Among 8 films that contain hafnium, the task is to identify a crystal whose surface energy equals 0.84 J/m² within 0.02 J/m². Each candidate in turn is calculated with SevenNet-0+D3(BJ) in SevenNet.

The mean nearest-neighbour distance of each candidate, known from earlier calculations, is listed in the table below.

| candidate | crystal structure | film | mean nearest-neighbour distance (Å) |
|---|---|---|---|
| HfO2(010) | P2_1/c | 10.4 Å | 2.031 |
| HfGeO4(100) | Cmmm | 9.8 Å | 1.915 |
| CaHfO2F2(11-20) | R3m | 7.4 Å | 2.085 |
| HfSnO4(010) | P2_1/m | 7.0 Å | 1.995 |
| HfTiO4(100) | C2/m | 10.1 Å | 1.944 |
| Sr2HfSnO6(100) | I4/m | 11.5 Å | 2.130 |
| ZrHfO4(010) | P2_1/c | 7.3 Å | 2.021 |
| HfSiO4(100) | I-4m2 | 3.7 Å | 1.777 |

Earlier results for films that contain hafnium indicate that a larger mean nearest-neighbour distance mostly goes together with a higher surface energy. The choice of candidates was based on this. For HfO2(010), the first candidate, the surface energy is 2.77 J/m². Since the result lies above the target, the next candidate should have a smaller mean nearest-neighbour distance. This is HfSiO4(100), with 1.777 Å, and its calculation gives 0.84 J/m². The result agrees with the target of 0.84 J/m² within the tolerance, and the search among the crystals ends here.